### Screening crystals of three elements by density

We search 13 crystals of three elements for a density of 4.488 g/cm³ within 0.300 g/cm³, calculating each candidate separately with PBE in VASP.

We already know the mean atomic mass of every candidate, as the following table shows.

| candidate | mean atomic mass (u) |
|---|---|
| ZrNbP (Pnma) | 71.7 |
| Li3AuI4 (I4/mmm) | 90.7 |
| Ca4Te3Se (Pm-3m) | 77.8 |
| Cr2MoGe6 (C222) | 70.6 |
| Zn4SnSe5 (R-3m) | 77.5 |
| CuAgCl2 (P-4m2) | 60.6 |
| CaZn3O4 (Cm) | 37.5 |
| Ta2CuW (P4/mmm) | 152.3 |
| BaAl9Fe2 (P6/mmm) | 41.0 |
| LiSbSe2 (Cm) | 71.7 |
| Hf4RuN5 (I4/mmm) | 88.5 |
| Ta2NbCo9 (P4/mmm) | 82.1 |
| Ag2SeS (R-3m) | 81.7 |

Earlier results for crystals of three elements show that those with a higher mean atomic mass mostly have a higher density. This guides the choice among the candidates.

ZrNbP comes first and gives a density of 6.787 g/cm³. The result exceeds the target. We pick CuAgCl2, with a lower mean atomic mass of 60.6 u, and obtain 4.291 g/cm³. The result falls within the tolerance of the target, so this crystal is the one sought, found after two runs.